**A worked example: screening crystals of space group R3m that contain germanium by effective hole mass**

We have 13 crystals of space group R3m that contain germanium, and we want to find one with an effective hole mass of 0.58 mₑ, within 0.08 mₑ. The effective hole mass is calculated with PBEsol in GPAW, one candidate at a time. Here are the candidates together with their minimum direct gaps, taken from earlier calculations.

| candidate | minimum direct gap (eV) |
|---|---|
| ZrGe2SnO6 | 2.724 |
| Si7Ge3 | 0.922 |
| ZrHfGe2O6 | 3.543 |
| Hf2NiPtGe2 | 1.260 |
| CsGeCl3 | 1.000 |
| Si2GeN4 | 2.560 |
| ScGe3H3O6 | 2.156 |
| ZrTiGe2O6 | 2.624 |
| Si3Ge7 | 0.322 |
| CsGeI3 | 0.384 |
| CsGeBr3 | 0.415 |
| TiGe2SnO6 | 1.961 |
| Ti2Pt2SiGe | 1.202 |

Among crystals of space group R3m that contain germanium, a larger minimum direct gap mostly goes together with a larger effective hole mass, as earlier results show. This gives us a useful hint for choosing the next candidate.

The first candidate is ZrHfGe2O6. Its effective hole mass comes out as 1.47 mₑ.

The result is above the target. Moving to a smaller minimum direct gap leads to ZrTiGe2O6, whose minimum direct gap is 2.624 eV. The calculation gives 1.39 mₑ.

To bring the value down, a crystal with a smaller minimum direct gap is needed. TiGe2SnO6, with a minimum direct gap of 1.961 eV, gives 2.07 mₑ.

Here the rule of thumb fails: TiGe2SnO6 takes us away from the target. The minimum direct gap is a useful guide, but not the only thing that counts. We go on to the next step. Since the value exceeds the target, the next candidate should have a smaller minimum direct gap. The calculation for CsGeBr3, whose minimum direct gap is 0.415 eV, gives 0.04 mₑ.

A straight line through the last two results puts the target at a minimum direct gap of about 0.826 eV. Of the candidates left, Si7Ge3 comes nearest, with 0.922 eV, and it gives 0.16 mₑ.

Too low, so next comes Hf2NiPtGe2 with a larger minimum direct gap of 1.260 eV, giving 0.56 mₑ.

This matches the target of 0.58 mₑ, so this crystal is the one we were looking for. The search took six runs.